**Searching crystals of space group C2/m for a given density**

We seek, among 13 crystals of space group C2/m, one with a density of 4.1 g/cm³ (tolerance 0.2 g/cm³). Candidates are calculated one by one with PBE in Quantum ESPRESSO 7.5.

Known values of mean atomic mass for the candidates:

| candidate | mean atomic mass (u) |
|---|---|
| Ta3CrMo2N6 | 73 |
| MgMoPb2O6 | 63 |
| NiRuSi4 | 45 |
| ZrTi3S2O6 | 33 |
| Al2Ga3InN6 | 38 |
| Cs2CuAgO2 | 78 |
| Pb5Te2Se3 | 153 |
| Sr2MgB2O6 | 29 |
| Zr3CN2 | 52 |
| Pb2BiPS6 | 85 |
| Pb4TeS3 | 132 |
| Al4GeO8 | 24 |
| Mg4ZnS5 | 32 |

In earlier results for crystals of space group C2/m, the mean atomic mass and density mostly rise together, a higher mean atomic mass going with a higher density. This shapes the choice.

Starting with Pb2BiPS6, the calculated density is 5.9 g/cm³. The result is too high, so a crystal with a lower mean atomic mass comes next: Zr3CN2, with a mean atomic mass of 52 u. It gives 7.0 g/cm³. Zr3CN2 does not follow the rule of thumb: its result lies further from the target. Other factors besides the mean atomic mass matter, and we continue. Since the value exceeds the target, we choose a lower mean atomic mass: Sr2MgB2O6 (29 u), which gives 4.1 g/cm³. This is the crystal we were looking for, so the search ends here.